The question is at which thickness of a film with (110) faces the minimum direct gap of GaAlAs2 (I-42d) reaches 1.291 eV, within 0.008 eV. I answered it with PBEsol calculations in GPAW. The only settings I can do runs at are 6, 10, 14 and 18 Å.

I started at 10 Å and got 1.246 eV.

That falls short of the target. With only one run the direction is unknown, so I checked 6 Å, which gives 0.382 eV.

That step went the wrong way, so I tried 18 Å, on the other side. It gives 1.309 eV.

The target falls between 10 Å and 18 Å. At 14 Å, between them, I get 1.289 eV.

That falls inside the tolerance, and the search took four runs in total.

The table below lists all of these runs in the order I ran them.

\begin{tabular}{lr}
\hline
thickness (Å) & minimum direct gap (eV) \\
\hline
10 & 1.246 \\
6 & 0.382 \\
18 & 1.309 \\
14 & 1.289 \\
\hline
\end{tabular}